To locate the biaxial strain in the (001) plane giving a density of 9.485 g/cm³ (within 0.020 g/cm³) for Hf3PbO8 (Immm), a series of SevenNet-0 calculations was run in SevenNet. The grid of settings comprised -3, -2, -1 and 0 % only.

The initial setting was 0 %, giving 9.188 g/cm³. The result was too low. It is known that stretching a crystal usually lowers its density. The search therefore moved to -1 %, and this run gave 9.332 g/cm³. A straight line through the last two runs reached the target at about -2.1 %. The nearest available setting was -2 %, which gave 9.479 g/cm³. This lay close enough to the target of 9.485 g/cm³, and the search stopped after three runs.